**Finding a crystal with a wanted formation energy among crystals that contain tellurium**

We search 9 crystals that contain tellurium for a formation energy of −0.547 eV/atom, within 0.020 eV/atom. Candidates are calculated one by one with PET-MAD-S 1.6 in UPET 0.3.1.

As a guide, here is the known mean atomic mass of every candidate.

| candidate | structure | mean atomic mass (u) |
|---|---|---|
| ZnCd3Te2S2 | Cmm2 | 90 |
| Zn6TeSe2S3 | P3m1 | 65 |
| MgPbTeSe | P3m1 | 110 |
| Zn3TeSe2 | P3m1 | 80 |
| Rh3Te4 | C2/m | 117 |
| Pb4Te3Se | Pm-3m | 161 |
| GeSb2Te3Se | R3m | 111 |
| Sn6TeSe2S3 | P4/mmm | 91 |
| CdTe | zinc blende | 120 |

In crystals that contain tellurium, a higher mean atomic mass tends to come with a higher formation energy. Earlier results show this, and it steers the next pick.

First comes ZnCd3Te2S2, with a result of −0.680 eV/atom. This lies below the target. We move to a higher mean atomic mass and pick MgPbTeSe (110 u). It gives −0.777 eV/atom. With MgPbTeSe, the value moved away from the target. So the mean atomic mass does not settle the result by itself. We keep searching. Since the value is too low, the next candidate has a higher mean atomic mass. That is CdTe, with 120 u. Its result is −0.582 eV/atom. That is too low. So we take a crystal with a higher mean atomic mass: Pb4Te3Se, at 161 u. It gives −0.541 eV/atom. So this crystal is the one. The search took four runs.